We look among 10 crystals that contain aluminium for a shear modulus of 81.2 GPa, within 3.0 GPa. The shear modulus is computed for a single candidate at a time, using PET-OMAD-S in UPET.

Past calculations have worked out the formation energy for each of these crystals. The table below collects them.

| candidate | formation energy (eV/atom) |
|---|---|
| MgHf2ZnAl8N12 (Cm) | -1.370 |
| AlGa3P4 (P-43m) | -0.441 |
| Al4GaIn2BN8 (Cm) | -0.780 |
| HfAlIrRu (F-43m) | -0.926 |
| AlGa2As3 (P3m1) | -0.349 |
| AlGaIn4As6 (P3m1) | -0.230 |
| AlGa5N6 (P3m1) | -0.756 |
| AlB3N4 (P-43m) | -1.110 |
| Al4GaAs2P3 (R3m) | -0.483 |
| Al6GaBAs8 (P-42m) | -0.304 |

The choice follows a trend seen in earlier results for crystals that contain aluminium. In these crystals, the shear modulus mostly falls as the formation energy rises. A higher formation energy usually means a lower shear modulus. For HfAlIrRu, the first candidate, the shear modulus is 114.2 GPa. The result is above the target. We turn to a crystal with a higher formation energy: AlGa5N6, at -0.756 eV/atom. Its result is 103.8 GPa. Fitting a straight line to the last two results gives a formation energy of about -0.387 eV/atom. So AlGa2As3 is next, at -0.349 eV/atom. Its result is 37.0 GPa. Draw a straight line through the last two points. It reaches the target at a formation energy of roughly -0.618 eV/atom. Al4GaAs2P3, at -0.483 eV/atom, is the closest match left. It gives 40.1 GPa. The search has not found the crystal it was after. Its formation energy should be between -0.756 eV/atom and -0.483 eV/atom, judging by the results so far and by the rule that steered the search. None of the candidates not yet tried lies there. The nearest result was for AlGa5N6, at 103.8 GPa.